Finding a crystal with a chosen elastic constant C13 among crystals of space group P4/mmm that contain ruthenium

Which of these 10 crystals of space group P4/mmm that contain ruthenium has an elastic constant C13 of 219.16 GPa, within 3.00 GPa? We find out by running PBEsol in VASP 6.6.1 on one candidate at a time. Earlier calculations tell us the formation energy of all the candidates. Let us write them down.

```json
[
  {"candidate": "Al3Cu2Ru", "formation energy (eV/atom)": -0.42},
  {"candidate": "NbCo2Ru", "formation energy (eV/atom)": -0.18},
  {"candidate": "TaCo2Ru", "formation energy (eV/atom)": -0.23},
  {"candidate": "Ti3Ru2Mo", "formation energy (eV/atom)": -0.53},
  {"candidate": "NbCoRu2", "formation energy (eV/atom)": -0.15},
  {"candidate": "NbRuMo2", "formation energy (eV/atom)": 0.05},
  {"candidate": "Ru2SiGe", "formation energy (eV/atom)": -0.50},
  {"candidate": "NiRuGe2", "formation energy (eV/atom)": -0.19},
  {"candidate": "CuRu2", "formation energy (eV/atom)": 1.14},
  {"candidate": "Al2CoRu", "formation energy (eV/atom)": -0.62}
]
```

If we look at earlier results for crystals of space group P4/mmm that contain ruthenium, a higher formation energy mostly comes with a higher elastic constant C13. We choose the next candidate with that in mind. First up is Al2CoRu. It comes out at 143.42 GPa. The result is below the target, so we go for a higher formation energy. With NbRuMo2, at 0.05 eV/atom, we get 212.63 GPa. Too low. We move to a higher formation energy and take CuRu2, whose formation energy is 1.14 eV/atom. It gives 217.08 GPa. Here we find it: this is the crystal we are after.